## Search of crystals of three elements for a set value of maximum zone-centre phonon frequency without LO shift

The aim is to find which of 13 crystals of three elements has a maximum zone-centre phonon frequency without LO shift of 678.84 cm⁻¹, to within 100.00 cm⁻¹. The maximum zone-centre phonon frequency without LO shift is calculated with r2SCAN+D3(BJ) in the unnamed code, one candidate at a time.

Earlier calculations provide the volume per atom of every candidate, as listed in the following table.

| candidate | structure | volume per atom (Å³) |
|---|---|---|
| LaLuO3 | P-6m2 | 19.85 |
| HfZnF6 | R-3 | 13.75 |
| HfSiSe4 | I4_1/amd | 24.19 |
| W2Te3Se | P3m1 | 24.14 |
| GaCuSe2 | I-42d | 21.45 |
| Hg3TeS2 | I-4m2 | 28.51 |
| H3C4S | P2_1/c | 11.43 |
| BSbO4 | I4_1/amd | 8.92 |
| MoSiSn | P3_212 | 16.17 |
| Au5HI4 | I4/mmm | 31.41 |
| H2C3S2 | P2_1/c | 13.55 |
| ZrSnS4 | P-3m1 | 22.83 |
| CeTeO | half-Heusler | 24.89 |

Previous work on crystals of three elements shows that a larger volume per atom usually goes with a lower maximum zone-centre phonon frequency without LO shift. Within crystals of three elements, this serves as a guide when choosing which candidate to calculate.

First, W2Te3Se is calculated, giving a maximum zone-centre phonon frequency without LO shift of 278.08 cm⁻¹. This is too low, so the next candidate has a smaller volume per atom: GaCuSe2, with 21.45 Å³. It gives 251.43 cm⁻¹. This goes against the rule of thumb: GaCuSe2 lies further from the target, showing that volume per atom is not the whole story. The search goes on. Since the result falls short of the target, LaLuO3 is chosen next for its smaller volume per atom of 19.85 Å³. Its value is 638.28 cm⁻¹. This is the crystal sought, as its value is close enough to 678.84 cm⁻¹.